## Finding the biaxial strain in the (001) plane that gives GaIn3N4 (Pm) a chosen mean nearest-neighbour distance

Using PBE in VASP, we look for the biaxial strain in the (001) plane at which GaIn3N4 (Pm) has a mean nearest-neighbour distance of 2.091 Å, give or take 0.001 Å. The available settings are -1, 0, +1 and +2 %. Calculations at any other setting cannot be requested.

The first run, at 0 %, gives 2.075 Å. The current value is too low. Since stretching a crystal usually moves its atoms apart, the next setting has to lie on the side that corrects this, which is +1 %. It gives 2.083 Å.

Drawing a straight line through the last two results, we expect the target near +2.0 %. We run the closest available setting, +2 %, and get 2.091 Å. Since this is close enough to 2.091 Å, within the tolerance, no further runs are needed. The search took three runs in total.